For GaInP2 (I-42d), I searched for the biaxial strain in the (001) plane that gives a density of 4.60 g/cm³ within 0.01 g/cm³, using calculations with PBEsol in VASP. Runs were possible only at -3, -1.5, 0, +1.5 and +3 %, so I had to choose from these values.

For a starting point I chose 0 %. This gave 4.53 g/cm³.

The value so far was too low. Since stretching a crystal usually lowers its density, I moved to -3 %, which gave 4.68 g/cm³.

A straight line through the last two runs reaches the target at about -1.4 %. The nearest setting I could use was -1.5 %, and it gave 4.60 g/cm³.

I reached the target at -1.5 % with a value of 4.60 g/cm³, after three runs.